Target density among crystals of space group I-4m2

Using PET-OMAD-S in UPET, I calculate the density of 13 crystals of space group I-4m2 one at a time until one gives 9.911 g/cm³ within 0.200 g/cm³. The mean atomic mass of each candidate is already known and is listed below.

| candidate | mean atomic mass (u) |
|---|---|
| InCuAg2 | 99 |
| Zn4CdSe5 | 77 |
| Al3AsP2 | 36 |
| LaYV2O8 | 38 |
| Ga2InB2P5 | 43 |
| Zn5Se2S3 | 58 |
| Sc2SeS2 | 47 |
| ZrHfSi2O8 | 38 |
| Zn3TeS2 | 65 |
| Mg4PNCl2 | 27 |
| SnBiSbTe4 | 137 |
| Zn5Te3Se2 | 87 |
| TiWO4 | 49 |

I chose candidates with this in mind: among crystals of space group I-4m2, earlier results show that the density is mostly higher where the mean atomic mass is higher. Starting with ZrHfSi2O8, I obtain a density of 5.810 g/cm³. The result is too low. I move to a higher mean atomic mass and try InCuAg2 (99 u), which gives 9.979 g/cm³. It matches the target of 9.911 g/cm³, so the search ends with this crystal.